For VMoTe2Se2 (P3m1), what biaxial strain in the (0001) plane gives a density of 6.986 g/cm³ within 0.007 g/cm³? Calculations with LDA, done in CP2K, will tell us. Only a fixed set of settings is available for the runs, namely 0, +0.5, +1 and +1.5 %.

Our first calculation is at 0 %. The result is 7.126 g/cm³. The result so far is too high. Since stretching a crystal usually lowers its density, the next setting should lie on the side that corrects this, so we ran +0.5 %, which gave 7.082 g/cm³. From a linear estimate based on the last two runs, about +1.59 % should reach the target. The closest setting available is +1.5 %, giving 6.988 g/cm³. This result meets the target within the tolerance, so we stopped the search at this point.